# Adjustment of the biaxial strain in the (001) plane to reach a chosen density of states near the Fermi level for Gd2SiGe (Amm2)

The aim here is to find the biaxial strain in the (001) plane at which Gd2SiGe (Amm2) has a density of states near the Fermi level of 0.647 states/eV per atom, within 0.004 states/eV per atom, using PBEsol calculations in VASP 6.6.1. The workflow supports runs at the following settings only: -1.6, -0.8, 0, +0.8 and +1.6 %.

At 0 %, the initial run yields 0.686 states/eV per atom.

The result exceeds the target. To establish the direction, a further run is made at -1.6 %, returning 0.646 states/eV per atom. The value of 0.646 states/eV per atom at -1.6 % is within tolerance, so the search is complete after two runs.